We have 12 crystals of three elements and want the one whose minimum optical phonon frequency is 35.11 cm⁻¹, give or take 5.00 cm⁻¹. Each candidate is calculated separately with PBEsol in VASP 6.6.1. The volume per atom of every candidate is available from previous calculations, listed below.

```
candidate  structure  volume per atom (Å³)
TiHgPd2      Heusler                 16.02
Ti2N2O            Cc                 10.32
MgGeO3           R-3                  9.78
Zr4HfN5         I4/m                 11.71
MgZn2Te3        Imm2                 29.73
K4ZnAs2         R-3m                 35.64
CuRuMo2         P4mm                 13.98
ScInO3      P6_3/mmc                 12.78
HfNbN2        P4/mmm                 10.91
Al3Cu2Ru      P4/mmm                 13.04
KSbS2           C2/c                 28.67
MgZnPd2      Heusler                 14.48
```

For crystals of three elements, previous results suggest that the volume per atom and the minimum optical phonon frequency tend to move in opposite directions. So a candidate with a larger volume per atom is likely to have a lower minimum optical phonon frequency.

First up is ScInO3, with a minimum optical phonon frequency of 69.31 cm⁻¹.

That is too high, so the next candidate should have a larger volume per atom: TiHgPd2, with 16.02 Å³. It gives 114.99 cm⁻¹.

So TiHgPd2 didn't follow the trend. Its result is further off, and the volume per atom is evidently not all that counts. We are above the target, so I chose MgZn2Te3, which has a larger volume per atom (29.73 Å³). The calculation gives 48.84 cm⁻¹.

Drawing a straight line through the last two points, the target sits near a volume per atom of 32.58 Å³. The closest remaining crystal is K4ZnAs2, at 35.64 Å³, which gives 36.87 cm⁻¹.

So this crystal is the one, found after four runs.